The question is which share of As replaced by P gives AlGaIn2As4 (P-42m) a formation energy of -0.285 eV/atom, to within 0.003 eV/atom, and it is answered by PBEsol calculations in VASP 6.6.1. Calculations are available only at 0, 25, 50, 75 and 100 %, so the answer has to be chosen from among these settings.

The search opens with a run at 50 %, which gives -0.291 eV/atom. This is too low, and with a single run it is not clear which way to go, so a second run is made at 100 %. It gives -0.328 eV/atom.

Since the last step made things worse, we move to 25 % on the opposite side instead. The result is -0.277 eV/atom. The target of -0.285 eV/atom lies between the results for 25 % and 50 %, which are neighbouring settings, yet neither result is within the tolerance. The closer of the two is 50 %, with -0.291 eV/atom, and a straight line between the two results reaches the target at about 39 %.